For Zn6Cd2SeS7 (Cm), the biaxial strain in the (010) plane is sought at which the minimum direct gap comes to 1.324 eV (within 0.010 eV). Calculations with PBEsol in VASP 6.6.1 were used for this. Runs can only be performed at the following settings: -0.75, 0, +0.75 and +1.5 %.

At 0 %, a value of 1.408 eV is obtained.

Because the value lies above the target and the direction is unknown after one run, a run at +1.5 % followed. It gives 1.232 eV.

A straight line through the last two runs reaches the target at about +0.72 %. The nearest available setting is +0.75 %, which gives 1.322 eV.

That lies within the tolerance, and no further runs were needed.